Tuning the density of SnPb4Se2S3 (I4/mmm) by pressure

The aim is to find the pressure that gives SnPb4Se2S3 (I4/mmm) a density of 8.1 g/cm³, to within 0.1 g/cm³. Runs with PBEsol in Quantum ESPRESSO 7.5 settle the question. Runs are available only at the following settings: 0, 1, 2 and 4 GPa.

A first run at 0 GPa yields 7.6 g/cm³. Going to 2 GPa is the natural next step, because the value is too low and pressure raises the density. The run at 2 GPa gives 7.8 g/cm³. Drawing a straight line through the last two results puts the target near 5.0 GPa. The closest setting on offer is 4 GPa, and it gives 8.1 g/cm³. That falls within the tolerance, which completes the search in three runs.